Which strain along [0001] under uniaxial stress gives CaBe2As2 (P-3m1) a transverse strain of -0.181 %, within 0.040 %, is the question here, and calculations with PBEsol in GPAW settle it. Only the settings -2, -1, +1 and +2 % enter the calculations, so the answer must come from among them.

The search starts at +2 %, where the result is -0.333 %. The search now has a value that is too low. Because a crystal that is stretched in one direction usually shrinks across it, it turns to -1 %, and this run produces 0.186 %. From the last two runs, a linear estimate gives about +1.1 %. The nearest setting we can use is +1 %, which yields -0.172 %. This meets the target of -0.181 % within the tolerance, so no further runs are needed.